For CeYCo4Si4 (C2/m), the volume per atom is to reach 13.97 Å³, within 0.03 Å³. The biaxial strain in the (001) plane needed for this is found with LDA calculations in GPAW 26.7.0. The calculations cover only the settings -2, -1, 0, +1 and +2 %.

The first run, at +1 %, gives 14.33 Å³. So far the value is too high. It is known that stretching a crystal usually gives it more volume. The search therefore moves to 0 %, which gives 14.15 Å³. By a linear estimate from the last two runs, the target lies at about −1.0 %. The next run is at −1 %, the closest setting. It gives 13.98 Å³. The result is close enough to the target. The search took three runs.